**Control of volume per atom in ZrTiV2N4 (P2/m) by biaxial strain in the (001) plane**

The aim is to find the biaxial strain in the (001) plane that brings the volume per atom of ZrTiV2N4 (P2/m) to 9.52 Å³ with a tolerance of 0.02 Å³. Calculations are carried out at the MACE-MPA-0 level in MACE 0.3.16. The search is restricted to the discrete settings -2.4, -1.2, 0, +1.2 and +2.4 %.

An initial run at 0 % yields 9.73 Å³. The present value is too high. Because stretching a crystal usually gives it more volume, the appropriate next setting is -2.4 %, and this yields 9.51 Å³. Agreement with 9.52 Å³ is thus achieved within the tolerance, concluding the search after two runs.